### A crystal with a chosen Young's modulus among crystals of space group P4mm that contain molybdenum

Among 10 crystals of space group P4mm that contain molybdenum, one with a Young's modulus of 211.30 GPa is sought. The tolerance is 9.00 GPa. Candidates are calculated one after the other with PBEsol in the unnamed code. Each candidate already has a calculated formation energy. The values are as follows.

```
candidate   formation energy (eV/atom)
TiCo3Rh3Mo                     −0.3247
AlNiRuMo                       −0.3063
TiMoCN                         −0.8074
CuRuMo2                         0.2223
HfTi2MoN4                      −1.4793
TaW2Mo                         −0.1127
TaWMo2N2                       −0.5690
TiTaAlMo                       −0.2780
TiTaMo2                        −0.0909
WMoSi2Ge2                      −0.3087
```

Earlier results cover crystals of space group P4mm that contain molybdenum. In them, a lower Young's modulus usually accompanies a higher formation energy. That trend guides which candidate comes next. First candidate: HfTi2MoN4. The calculation gives 369.61 GPa. This lies above the target. The search moves to a higher formation energy. The candidate is TiMoCN (−0.8074 eV/atom), and it gives 423.37 GPa. Against the rule of thumb, TiMoCN moved the value away from the target. The formation energy does not settle everything. The search carries on. Since the result lies above the target, a crystal with a higher formation energy is taken next: CuRuMo2, at 0.2223 eV/atom, which gives 175.24 GPa. A linear estimate from the last two results points to a formation energy near 0.0727 eV/atom. The closest candidate left is TiTaMo2, with −0.0909 eV/atom. Its result is 211.04 GPa. This is the crystal sought. The search is complete.